Among 12 crystals of space group P6_3mc, we look for one whose mean nearest-neighbour distance is 2.851 Å, give or take 0.040 Å, using PBEsol in Quantum ESPRESSO 7.5 to calculate one candidate after another.

For each candidate, the table below gives its mean atomic mass, which is known beforehand.

| candidate | mean atomic mass (u) |
|---|---|
| CuS | 47.8 |
| TiAlWC | 67.7 |
| LiRuN | 40.7 |
| ZrTiMoC | 61.8 |
| LiAlPBr | 36.2 |
| AlGa2As3 | 65.2 |
| LiCoO2 | 24.5 |
| HgPbTe2 | 165.7 |
| KZnSb | 75.4 |
| TaSiC2 | 58.3 |
| ScAuGe | 104.9 |
| TiTaC2 | 63.2 |

Among crystals of space group P6_3mc, a higher mean atomic mass has mostly gone with a larger mean nearest-neighbour distance in earlier results, and the search uses this to pick candidates.

1. First up is TiAlWC, which gives 2.261 Å.
2. The result is too low. Aiming higher, we pick a candidate with a higher mean atomic mass, namely ScAuGe with 104.9 u, and obtain 2.659 Å.
3. The result lies below the target. We move to a crystal with a higher mean atomic mass, HgPbTe2 (165.7 u), and get 2.891 Å.

This crystal meets the target, and the search stops here.